**A search among crystals that contain mercury for a given formation energy**

To find a crystal among 13 crystals that contain mercury whose formation energy equals -0.53 eV/atom within 0.02 eV/atom, we calculated the formation energy candidate by candidate using PBEsol in VASP.

Each candidate's mean atomic mass was known beforehand and is given in the table below.

| candidate | structure | mean atomic mass (u) |
|---|---|---|
| K2Hg2SbAs | P-6m2 | 112.7 |
| ZnHg2PbTe4 | Amm2 | 148.0 |
| Mg2HgTe3 | I-4m2 | 105.3 |
| Na2HgSn | F-43m | 91.3 |
| CdHg4Te3Se2 | C2/m | 145.6 |
| Cd5Hg2S7 | R3m | 84.8 |
| Cu2HgSiTeSeS2 | Cm | 78.3 |
| Cd4HgS5 | Imm2 | 81.1 |
| MgZn2HgSe2S2 | Ima2 | 72.2 |
| Nb2Hg | P6_3/mmc | 128.8 |
| BaHgS2 | R-3m | 100.5 |
| Cd2Hg2TeO3 | P4/mmm | 100.2 |
| NaScCdHg | P4mm | 95.2 |

Earlier results for crystals that contain mercury show that those with a higher mean atomic mass mostly also have a higher formation energy, and this trend guided the choice among the candidates.

For the first candidate, Nb2Hg, we obtain a formation energy of 0.17 eV/atom. As the value lies above the target, the search continued with MgZn2HgSe2S2, which has a lower mean atomic mass of 72.2 u and gives -0.71 eV/atom. Going by a linear estimate through the last two results, the target lies at a mean atomic mass near 83.8 u. Among the remaining crystals, Cd5Hg2S7 is closest with 84.8 u, and it gives -0.49 eV/atom. A straight line through the last two results puts the target at a mean atomic mass of about 82.5 u. Of the candidates left, Cd4HgS5 comes nearest, with 81.1 u. It gives -0.53 eV/atom. This crystal is therefore the one sought, and the search ended after four runs.